Among 12 crystals that contain oxygen, we seek one whose volume per atom is 12.909 Å³, to within 0.200 Å³. Runs in UPET with PET-OMat-S give the volume per atom candidate by candidate. The mean atomic mass of each candidate, known beforehand, appears below.

```
candidate	mean atomic mass (u)
Ba2ZnOsO6 (Fm-3m)	62.6
CdSnO3 (Pnma)	55.8
Li8ZrO6 (R-3)	16.2
Ag2WO4 (spinel)	66.2
Fe2PbAs2H2O10 (C2/m)	37.1
BaZrHfPbO6 (Pmmm)	71.0
LaCrO3 (cubic perovskite)	47.8
SnSiO4 (P2)	35.1
Li2PtP2O7 (Imma)	31.9
ZrHfO4 (Pmn2_1)	55.6
TiMnO4 (Cmmm)	27.8
InAuO2 (P6_3/mmc)	85.9
```

For crystals that contain oxygen, earlier results link a higher mean atomic mass to a larger volume per atom in most cases. The search uses this to pick candidates.

The first candidate is TiMnO4, with a volume per atom of 10.211 Å³. The result falls short of the target. We move to a higher mean atomic mass and pick ZrHfO4 (55.6 u), which gives 12.890 Å³. The search stops at ZrHfO4: its value of 12.890 Å³ meets the target.